At which biaxial strain in the (0001) plane does B2AsP (P3m1) attain an in-plane stress of -11.648 GPa, to within 1.000 GPa? This was determined from PBEsol calculations performed with CP2K. Calculations are available only at the following settings: -2.4, -1.2, +1.2 and +2.4 %.

At +2.4 %, the calculation gives 8.937 GPa. It is known that more stretching needs more tensile stress. As the value so far was too high, the search moved to +1.2 %, where the result was 4.714 GPa. Drawing a straight line through the two most recent runs gives an estimate of about -3.4 %. The nearest setting available is -2.4 %, which yields -11.012 GPa. This agrees with the target of -11.648 GPa within the tolerance, and the search ends after three runs.